Among 8 crystals that contain gallium, we look for one whose formation energy comes to −0.198 eV/atom, allowing 0.020 eV/atom. The formation energy is obtained with r2SCAN in VASP 6.6.1, candidate by candidate. As a starting point, the mean nearest-neighbour distance of each candidate is taken from earlier calculations and shown in the table.

| candidate | structure | mean nearest-neighbour distance (Å) |
|---|---|---|
| Al2Ga5Sb4P3 | R3m | 2.4787 |
| AlGa2N3 | P6_3mc | 1.9179 |
| Ga6Sb2AsP3 | Pm | 2.4196 |
| GaInSe2 | P4/mmm | 2.8370 |
| ScGaBN3 | P3m1 | 1.7819 |
| GaInSb2 | P3m1 | 2.7101 |
| Mn3GaCo4 | I4/mmm | 2.4511 |
| Ga4SbP3 | Amm2 | 2.3951 |

In the search that follows, one guide is the trend seen earlier for crystals that contain gallium: where the mean nearest-neighbour distance is larger, the formation energy is mostly higher as well.

1. Calculated first, Ga6Sb2AsP3 has a formation energy of −0.356 eV/atom.
2. This is too low, so a crystal with a larger mean nearest-neighbour distance comes next: GaInSb2, with 2.7101 Å. It gives −0.204 eV/atom.

With this result inside the tolerance, the search among the crystals stops here.